Search over biaxial strain in the (001) plane for a target mean nearest-neighbour distance in La2Sb (I4/mmm)

For La2Sb (I4/mmm), the goal is a mean nearest-neighbour distance of 3.3180 Å within 0.0020 Å, and the biaxial strain in the (001) plane that gives it is sought through PBE calculations in VASP. Only the settings -2, -1, 0, +1 and +2 % were available for the runs.

At 0 %, the first run yields 3.3229 Å. With the value too high, the choice of the next setting follows from the fact that stretching a crystal usually moves its atoms apart. It is -2 %, with a result of 3.2900 Å. Since the results at -2 % and 0 % bracket the target, -1 % is tried next and gives 3.3183 Å. With this value inside the tolerance, the search stops after three runs.